**Crystals that contain arsenic with a given minimum direct gap**

Which of 10 crystals that contain arsenic has a minimum direct gap of 1.270 eV, within 0.040 eV? The minimum direct gap is calculated for one candidate at a time with PBEsol in VASP. Before these calculations, the structures were relaxed with LDA.

The mean atomic mass of each candidate is already known:

```
candidate  structure  mean atomic mass (u)
AlGaInAs3       P3m1                    73
In4AsP3         Amm2                    78
Ga2SbAs        P-4m2                    84
Al2SbAs          R3m                    63
Ga4AsP3         Amm2                    56
Al2AsP          P3m1                    40
Ga2InAs3        Imm2                    80
Al2InBAs4         Pm                    60
Al4AsP3         Amm2                    34
AlIn3As4          Cm                    84
```

Earlier results for crystals that contain arsenic show that those with a higher mean atomic mass mostly have a smaller minimum direct gap, which guides the choice of candidates. The first calculation, of Al2SbAs, yields 0.564 eV. Too low, so the search turns to a lower mean atomic mass, choosing Al2AsP (40 u), which gives 2.041 eV. From the last two results, a linear estimate gives a mean atomic mass of about 52 u. The closest candidate left is Ga4AsP3 (56 u), which gives 1.301 eV. This meets the target of 1.270 eV within the tolerance, so the crystal is the one looked for.